Biaxial strain in the (0001) plane needed to reach a target density in Sb (R-3m)

The task is to find the biaxial strain in the (0001) plane at which Sb (R-3m) has a density of 6.847 g/cm³, to within 0.010 g/cm³. The calculations use PBEsol in VASP. The data set covers the settings -2, -1, 0, +1 and +2 % and no others.

Run one is made at −2 %. It gives 6.907 g/cm³. The value so far is too high. Since stretching a crystal usually lowers its density, the next setting to try is −1 %, which gives 6.845 g/cm³. This meets the target within the tolerance, and the search stops after two runs. If one interpolates between the calculated points, 6.847 g/cm³ itself would be reached near −1.03 %.